## Adjusting the lattice parameter a of Co5Mo3 (R32) by share of Co replaced by Ru

The question addressed here is which share of Co replaced by Ru gives Co5Mo3 (R32) a lattice parameter a of 6.622 Å, with a tolerance of 0.020 Å. The answer is obtained from r2SCAN calculations in VASP 6.6.1. Runs can be carried out at 0, 20, 60, 80 and 100 % only.

The first run, at 60 %, gives 6.689 Å. The value exceeds the target, but one run alone does not indicate the direction of change. A second calculation at 0 % gives 6.385 Å.

The target is enclosed by the runs at 0 % and 60 %. A calculation at 20 %, which lies between them, gives 6.613 Å. This result is within the tolerance, and the search ends after three runs.